# Matching a set shear modulus across crystals that contain molybdenum

The target is a shear modulus of 82.9 GPa, within 3.0 GPa. The candidates are 8 crystals that contain molybdenum. One candidate at a time is calculated with PET-OMAD-S in UPET. The formation energy of every candidate is known from earlier calculations. It is listed below.

| candidate | formation energy (eV/atom) |
|---|---|
| Mo2Si3Ge (Amm2) | −0.493 |
| NbWMo2 (Pm) | −0.063 |
| Ta2WMo2 (Fmmm) | −0.037 |
| MoSiGe (I4mm) | −0.402 |
| Ti4MoN5 (R-3m) | −1.630 |
| VMo3 (Fm-3m) | −0.100 |
| TaNbMo4P6 (Cm) | −0.850 |
| Ta2Mo (Fmmm) | −0.061 |

For crystals that contain molybdenum, the formation energy and the shear modulus tend to move in opposite directions. A higher formation energy usually means a lower shear modulus. The search uses this pattern.

The search starts with Ta2WMo2. The result is 72.5 GPa. The result falls short. Next comes VMo3, with a lower formation energy of −0.100 eV/atom. The calculation gives 82.6 GPa. With this result the search is complete after two runs. This crystal is the answer.